This search looks among 8 crystals of the CsCl type that contain hydrogen for one with a volume per atom of 13.84 Å³, within 0.30 Å³. Candidates are calculated one by one with PBE in the unnamed code. The table below gives the mean atomic mass of each candidate, which is already known.

| candidate | mean atomic mass (u) |
|---|---|
| LiH | 4.0 |
| ZnH | 33.2 |
| MgH | 12.7 |
| NaH | 12.0 |
| CsH | 67.0 |
| CdH | 56.7 |
| SnH | 59.9 |
| HF | 10.0 |

Among crystals of the CsCl type that contain hydrogen, a higher mean atomic mass mostly goes with a larger volume per atom. This follows from earlier results and guides the search.

The search begins with LiH. Its volume per atom is 7.88 Å³.

The value falls short of the target. ZnH, whose mean atomic mass is higher at 33.2 u, is calculated next. It gives 9.89 Å³.

Since the value is too low, we move to a higher mean atomic mass. The candidate is SnH (59.9 u), which gives 15.36 Å³.

A straight line through the last two points suggests a mean atomic mass of about 52.5 u. The candidate left that comes nearest is CdH, with 56.7 u. It gives 13.90 Å³.

This crystal is the one we looked for. The search ends here.